### Finding the biaxial strain in the (001) plane at which Co3SnC (Pm-3m) has a desired volume per atom

Calculations with WC in SIESTA were used to locate the biaxial strain in the (001) plane at which the volume per atom of Co3SnC (Pm-3m) came to 10.803 Å³, within 0.030 Å³. Only the settings -2.4, -1.2, 0, +1.2 and +2.4 % were available for the calculations.

We started at 0 % and obtained 11.101 Å³. Because stretching a crystal usually gives it more volume and the last result was too high, the search proceeded to −1.2 %. This run gave 10.943 Å³.

A linear estimate from the last two runs placed the target near −2.3 %. The run at −2.4 %, the closest available setting, yielded 10.785 Å³. The result was accordingly accepted as matching the target of 10.803 Å³, and the search was stopped.